Which of 13 crystals that contain indium has a phonon-limited resistivity at 300 K of 12.7 μΩ cm, within 1.0 μΩ cm? To answer this, the phonon-limited resistivity at 300 K was calculated for one candidate at a time with r2SCAN in the unnamed code.

Earlier calculations provide the Drude plasma energy of each candidate, as given in the table below.

| candidate | Drude plasma energy (eV) |
|---|---|
| InAgAu2 (I-4m2) | 7.6 |
| InAuPd2 (P4/mmm) | 4.0 |
| Hf2InC (R-3m) | 4.3 |
| BaIn2AuGe (I4mm) | 4.3 |
| YIn3 (Cu3Au type) | 6.6 |
| InCu4Sn (F-43m) | 6.3 |
| Mg2InN (R-3m) | 5.1 |
| In4NiCu (P4/mmm) | 7.5 |
| Ti2InW (P4/mmm) | 3.7 |
| Sc3InO (Pm-3m) | 3.4 |
| In4AgAu (P4/mmm) | 7.5 |
| InCu2 (P4/nmm) | 9.4 |
| ZnIn2 (fluorite) | 8.6 |

Among crystals that contain indium, a higher Drude plasma energy has mostly gone with a lower phonon-limited resistivity at 300 K in earlier results, and the choice of candidates follows this trend.

For Ti2InW, the first candidate, the result is 33.3 μΩ cm. As the value is above the target, In4NiCu is chosen next for its higher Drude plasma energy of 7.5 eV, and it gives 5.3 μΩ cm. The linear estimate based on the last two results is a Drude plasma energy of about 6.5 eV. Of the candidates not yet calculated, YIn3 (6.6 eV) lies nearest and yields 13.2 μΩ cm. This matches 12.7 μΩ cm within the tolerance, and the search ends with this crystal.